Which biaxial strain in the (001) plane sets the volume per atom of MgZn2CdTe4 (Cm) to a given value

The aim is the biaxial strain in the (001) plane at which MgZn2CdTe4 (Cm) has a volume per atom of 32.89 Å³ (tolerance 0.04 Å³). Runs were done with PET-OMat-S in UPET. Only 0, +0.75, +1.5 and +2.25 % can be run, and nothing in between.

The initial calculation at 0 % gives 32.38 Å³. Current result: too low. Stretching a crystal usually gives it more volume, so the correction points one way, and +1.5 % is the next run. It gives 32.88 Å³. The target was 32.89 Å³, and this result is within the tolerance, which ends the search.